We now ask which of 13 crystals of two elements has a maximum zone-centre phonon frequency without LO shift of 461 cm⁻¹, within 20 cm⁻¹, calculating the maximum zone-centre phonon frequency without LO shift for one candidate at a time with r2SCAN in VASP. From earlier calculations we already know the mean nearest-neighbour distance of each candidate, as listed in the following table.

<table>
<tr><th>candidate</th><th>structure</th><th>mean nearest-neighbour distance (Å)</th></tr>
<tr><td>ThP</td><td>CsCl type</td><td>3.081</td></tr>
<tr><td>InPd3</td><td>Cu3Au type</td><td>2.832</td></tr>
<tr><td>FeSi2</td><td>P4/mmm</td><td>2.338</td></tr>
<tr><td>Cd2C</td><td>antifluorite</td><td>2.531</td></tr>
<tr><td>BaO2</td><td>I4/mmm</td><td>1.889</td></tr>
<tr><td>MoC</td><td>rock salt</td><td>2.181</td></tr>
<tr><td>HfSe</td><td>WC type</td><td>2.712</td></tr>
<tr><td>RuSi</td><td>P2_13</td><td>2.380</td></tr>
<tr><td>SiTe2</td><td>I-42d</td><td>2.529</td></tr>
<tr><td>AlCd2</td><td>I4/mmm</td><td>2.724</td></tr>
<tr><td>TaAl</td><td>P4/mmm</td><td>2.818</td></tr>
<tr><td>ZrS2</td><td>Fd-3m</td><td>2.571</td></tr>
<tr><td>CdSe</td><td>rock salt</td><td>2.847</td></tr>
</table>

Our choice is guided by earlier results for crystals of two elements, in which a larger mean nearest-neighbour distance mostly went along with a lower maximum zone-centre phonon frequency without LO shift.

For the first candidate, FeSi2, the maximum zone-centre phonon frequency without LO shift comes to 562 cm⁻¹. Since the result is too high, SiTe2 comes next. Its mean nearest-neighbour distance of 2.529 Å is larger. The calculation gives 378 cm⁻¹. By a linear estimate from the last two results, the target should lie at a mean nearest-neighbour distance of about 2.443 Å. The candidate left that comes nearest is RuSi, with 2.380 Å, and its result is 447 cm⁻¹. That falls within the tolerance, so the search ends here with this crystal after three runs.